Here is how I found the biaxial strain in its plane at which MoSeS (single layer) has a band gap of 1.6 eV, to within 0.1 eV. All runs were done with r2SCAN in VASP 6.6.1. The settings open to us are 0, +1, +2 and +3 %, and no other values can be run.

My starting point was +3 %, and the result there was 1.0 eV. Because the run at the end of the range already gave too low a value, the remaining candidates all lay on one side of it. Of those, +2 % was next, and it gave 1.2 eV.

The last two runs, joined by a straight line, point to about 0.0 %. I ran the nearest setting available, 0 %, which came out at 1.6 eV. Since this lies within the tolerance, the search was complete after three runs.